Our question is this: which pressure brings the band gap of SiGeO4 (P-6m2) to 7.26 eV, to within 0.02 eV? To find out, we run calculations with PBE0 in VASP. The crystal structures themselves come from an earlier relaxation with r2SCAN, a separate method. We can only run the calculations at the following settings: 0, 2, 4 and 8 GPa. Values in between are not available.

The calculation at 0 GPa comes first and gives 7.00 eV. Here is what we know so far: the first run used the end of the range, and its value is too low. The remaining settings all lie on one side of it. Trying 2 GPa next, we get 7.14 eV.

A straight line through the last two runs reaches the target at about 3.7 GPa. The nearest setting available is 4 GPa, and it gives 7.26 eV. This falls within the tolerance, so the search is finished.